At which biaxial strain in the (001) plane does NiIrGe2 (P2_1/c) reach a density of 11.65 g/cm³, to within 0.01 g/cm³? This is settled by r2SCAN calculations run in VASP. Of all possible settings, only -2.25, -1.5, -0.75 and 0 % can be used in a run.

A first run is made at 0 % and gives 11.36 g/cm³.
Result too low at this point. It is known that stretching a crystal usually lowers its density. Following that, −1.5 % was tried and gave 11.56 g/cm³.
From the last two runs, a linear estimate gives roughly −2.17 %. The closest setting that can be run is −2.25 %, and it yields 11.65 g/cm³.
This meets the tolerance. Search finished.